At which share of Si replaced by Ti does the density of SiO2 (P3_221) come to 2.57 g/cm³, within 0.02 g/cm³? I answered this with PBEsol calculations in VASP 6.6.1. The available settings are 0, 33.3, 66.7 and 100 %. No runs are possible between or beyond these values.

My first run was at 100 %. It gave 2.24 g/cm³. The first run, made at the limit of the available settings, produced a value that was too low. All remaining candidates therefore lay on one side of it, and of these I took 33.3 %, which gave 2.50 g/cm³. A linear estimate from the last two runs points to about 15 %. I used 0 %, the closest available setting, and it gave 2.58 g/cm³. Since this lies within the tolerance, no further runs were needed. The search took three runs in total.